We ask at which strain along [001] under uniaxial stress the median optical transition energy of MgPbP2 (I-42d) reaches 2.772 eV, within 0.009 eV. We answer this with GAM calculations in VASP. Calculations are available only at 0, +0.8, +1.6 and +2.4 %.

We begin with +1.6 %, which gives 2.797 eV.

This is above the target. We probe a second setting, +2.4 %, to find the trend. The result is 2.753 eV.

Settings +1.6 % and +2.4 % are adjacent, and their results enclose the target of 2.772 eV. Neither is within the tolerance. The search therefore ends without a match. The nearest result is 2.753 eV, obtained with +2.4 %. Interpolation suggests about +2.05 %.